Let's search 11 crystals of space group I-42d that contain tellurium for one whose lattice parameter c comes to 12.1201 Å, within 0.0800 Å, calculating one candidate at a time with HSE06 in VASP 6.6.1.

What we have to start with is the mean atomic mass of each one:

```
candidate  mean atomic mass (u)
KGaTe2                    91.01
AlCuTe2                   86.43
MgHgTe2                  120.02
Cd2TeS                    96.12
GaAgTe2                  108.20
InAuTe2                  141.75
GaAuTe2                  130.47
AgInTe2                  119.47
GaCuTe2                   97.12
AlAgTe2                   97.51
NaAlTe2                   76.29
```

Because earlier results for crystals of space group I-42d that contain tellurium show a higher mean atomic mass mostly paired with a larger lattice parameter c, the mean atomic mass guides which candidate to try.

The first candidate is KGaTe2, and it gives 9.5976 Å. This undershoots. The search turns to InAuTe2, whose mean atomic mass is higher at 141.75 u. The result is 12.8752 Å. Drawing a straight line through these two points, the target falls near a mean atomic mass of 130.06 u. Closest among the remaining crystals is GaAuTe2 (130.47 u), which gives 12.2749 Å. Taking a straight line through the last two results, the target lands at a mean atomic mass near 127.56 u, so we try MgHgTe2, at 120.02 u, and get 13.0812 Å. Here the rule of thumb fails, since MgHgTe2 ends up further from the target, so something besides the mean atomic mass plays a part. With the value too high, AlAgTe2 is chosen next for its lower mean atomic mass of 97.51 u. The calculation returns 12.1008 Å. This is the crystal that meets 12.1201 Å, and we stop.